### Finding the pressure that gives K3Sb (Fm-3m) a chosen maximum zone-centre phonon frequency without LO shift

The aim is to find the pressure at which K3Sb (Fm-3m) has a maximum zone-centre phonon frequency without LO shift of 121.4 cm⁻¹, within 0.6 cm⁻¹. The runs were made with PBEsol in GPAW 26.7.0. Runs are possible at 0, 0.5, 1 and 1.5 GPa, and not at any setting in between.

A first run is made at 1.5 GPa. It gives 129.6 cm⁻¹.

The search began at the edge of the available settings, where the result came out too high. This leaves one direction open, and the run with 0.5 GPa gives 121.8 cm⁻¹. This meets the target of 121.4 cm⁻¹ within the tolerance, and no further runs are needed.